The goal here is to find the biaxial strain in the (001) plane at which HfNb2Pb3O9 (Cmmm) has a density of 9.263 g/cm³, within 0.010 g/cm³. We answer this with PBEsol, using Quantum ESPRESSO. The runs can only be made at the following settings: -1, -0.5, 0, +0.5 and +1 %.

As a starting point, we take 0 %. The result is 9.322 g/cm³. We know that stretching a crystal usually lowers its density. With the current value too high, this points to +0.5 % as the next setting, which gives 9.257 g/cm³. This meets the tolerance, and the search finishes.